Search over thickness of a film with (110) faces for a target electron affinity in InP (zinc blende)

For InP (zinc blende), runs with LDA in Quantum ESPRESSO search for the thickness of a film with (110) faces that brings the electron affinity to 3.9 eV, within 0.1 eV. Prior to these calculations, PBEsol was used to relax the structures. Sampling is restricted to 4.2, 8.3, 12.5 and 16.6 Å, with nothing in between.

A first calculation at 8.3 Å returns 4.2 eV.

One point cannot show which way lowers the value, so a second run is made at 16.6 Å: 4.5 eV.

Moving away from the target calls for a reversal: 4.2 Å yields 3.9 eV.

The target of 3.9 eV is met within the tolerance, and the search is complete after three runs.